Among 13 antimony-doped crystals, one with a change in volume per atom of 1.4 %, within 0.2 %, was sought. Candidates were calculated one after another with LDA in SIESTA 5.4.2. Values of distance to the site's neighbours for all candidates were available from earlier calculations and are tabulated below.

```
candidate   crystal structure                                                                defect  mean distance to neighbours (Å)
Mo2Te3S                  P3m1                                            Sb-doped, cell of 24 atoms                             2.72
Zn3TeSeS                 P3m1                                            Sb-doped, cell of 24 atoms                             2.53
Cd3TeSeS                 P3m1  Sb-doped, −1.5% biaxial strain in the (0001) plane, cell of 24 atoms                             2.71
VW2MoS8                  Pmm2                                            Sb-doped, cell of 24 atoms                             2.55
W2Te3Se                  P3m1                                            Sb-doped, cell of 24 atoms                             2.76
HfNbS4                   P2/m                                            Sb-doped, cell of 24 atoms                             2.62
Sn3Te2Se                P-3m1                                            Sb-doped, cell of 24 atoms                             3.02
GeSn3O8                  Immm                                            Sb-doped, cell of 24 atoms                             2.06
WMoTeSe3                 P3m1                                            Sb-doped, cell of 24 atoms                             2.70
Li2HfPbSe4               Pmm2                                            Sb-doped, cell of 32 atoms                             2.73
AlAgTe2                  R-3m                                            Sb-doped, cell of 28 atoms                             2.81
SnO2                     Cmmm     Sb-doped, +1% biaxial strain in the (110) plane, cell of 24 atoms                             2.07
InAs              zinc blende                                            Sb-doped, cell of 32 atoms                             2.77
```

The choice of candidates followed a trend seen in earlier results for antimony-doped crystals: where the distance to the site's neighbours was larger, the change in volume per atom was mostly smaller.

First, Sb-doped HfNbS4 was calculated. Its change in volume per atom came out as 4.2 %. Above target, so the search moved to a larger distance to the site's neighbours: Sb-doped Sn3Te2Se (3.02 Å) gave 0.4 %. A straight line through the last two results put the target at a distance to the site's neighbours of about 2.91 Å. Of the remaining candidates, Sb-doped AlAgTe2 came nearest (2.81 Å) and gave −0.3 %. The result for Sb-doped AlAgTe2 moved away from the target, against the rule of thumb, so the distance to the site's neighbours was not all that counted. The search continued. Since the value fell short of the target, Sb-doped WMoTeSe3 was chosen for its smaller distance to the site's neighbours of 2.70 Å. Its result was 4.2 %. A linear estimate from the last two results placed the target near a distance to the site's neighbours of 2.77 Å. The closest candidate left was Sb-doped InAs, at 2.77 Å, which gave 1.4 %. The match was found here, after five runs.